A crystal with a chosen minimum optical phonon frequency among crystals with the half-Heusler structure

Which of 10 crystals with the half-Heusler structure has a minimum optical phonon frequency of 160 cm⁻¹, within 4 cm⁻¹? Each candidate is calculated in turn. The calculations use optB88-vdW in SIESTA. The mean atomic mass needs no calculation here. The known values are listed below.

```json
[
  {"candidate": "NaSrSb", "mean atomic mass (u)": 77},
  {"candidate": "ScRhS", "mean atomic mass (u)": 60},
  {"candidate": "NaSrP", "mean atomic mass (u)": 47},
  {"candidate": "RuMoSi", "mean atomic mass (u)": 75},
  {"candidate": "CoMoSi", "mean atomic mass (u)": 61},
  {"candidate": "ScRhSe", "mean atomic mass (u)": 76},
  {"candidate": "YPtBi", "mean atomic mass (u)": 164},
  {"candidate": "IrMoSi", "mean atomic mass (u)": 105},
  {"candidate": "NaSrAs", "mean atomic mass (u)": 62},
  {"candidate": "YNiBi", "mean atomic mass (u)": 119}
]
```

Among crystals with the half-Heusler structure, a higher mean atomic mass mostly goes with a lower minimum optical phonon frequency. Earlier results show this. The choice of candidate follows from it.

The opening candidate is NaSrSb, with a result of 129 cm⁻¹.

The result is below the target. So a crystal with a lower mean atomic mass comes next: ScRhS, at 60 u. It yields 183 cm⁻¹.

The last two results define a straight line. It reaches the target at a mean atomic mass of roughly 67 u. NaSrAs, at 62 u, is the nearest remaining crystal. It yields 156 cm⁻¹.

This is the crystal sought. The search is complete.